Finding the pressure that gives Al4CoNi3 (P4/mmm) a target lattice parameter c

This work finds, by MEAM calculations with LAMMPS, the pressure for which the lattice parameter c of Al4CoNi3 (P4/mmm) equals 10.911 Å to within 0.004 Å. The accessible settings are limited to 0, 1.5, 3 and 6 GPa.

We start at 1.5 GPa and obtain 10.978 Å. The value so far is too high. Since pressure usually shortens the lattice parameters, the next run uses 6 GPa and gives 10.913 Å. This lies within the tolerance of the target, so the search ends after two runs.